# Tuning the volume per atom of GaIn5As6 (P-4m2) by pressure

At what pressure does GaIn5As6 (P-4m2) have a volume per atom of 26.81 Å³, to within 0.03 Å³? I find out with calculations in VASP 6.6.1, using SCAN. The available settings are limited to 0, 0.5, 1 and 1.5 GPa. No other settings can be run.

A first calculation at 0 GPa yields 27.31 Å³. So far the result is too high. It is known that pressure lowers the volume per atom. This points me to 0.5 GPa, and that run gives 27.10 Å³.

The linear estimate through the last two points is 1.19 GPa. Taking the nearest available setting, 1 GPa, I obtain 26.83 Å³. So 1 GPa is the answer, with 26.83 Å³, reached in three runs.